This search looks for a formation energy of −2.042 eV/atom, within 0.100 eV/atom, among 11 crystals that contain hafnium. Each candidate is calculated in turn, using PBEsol in VASP.

Below is the mean nearest-neighbour distance for each candidate. These values come from earlier calculations.

```
candidate   structure  mean nearest-neighbour distance (Å)
HfTiGe2          Pmmn                                 2.64
Mg2HfGeO6          Cm                                 1.93
ZrHfNb2Si4       Pmm2                                 2.62
HfSi2GeO8        Pmm2                                 1.81
HfNb2CN2        P-3m1                                 2.20
HfAlNi          P-62m                                 2.54
Hf3SiO8          Pmmm                                 2.06
Zr2HfN3          Immm                                 2.25
Sr3Sc2HfO9      P-3m1                                 2.20
Hf2SnPbO6      P4/mmm                                 2.22
Hf2TiNbO8        Pmmm                                 2.02
```

The search relies on a rule for crystals that contain hafnium. From earlier results, those with a larger mean nearest-neighbour distance mostly show a higher formation energy. We start with Hf2TiNbO8. It gives −3.226 eV/atom. Below the target, so we move to a larger mean nearest-neighbour distance. Zr2HfN3 has 2.25 Å and gives −1.980 eV/atom. The search is complete. This is the crystal it was looking for.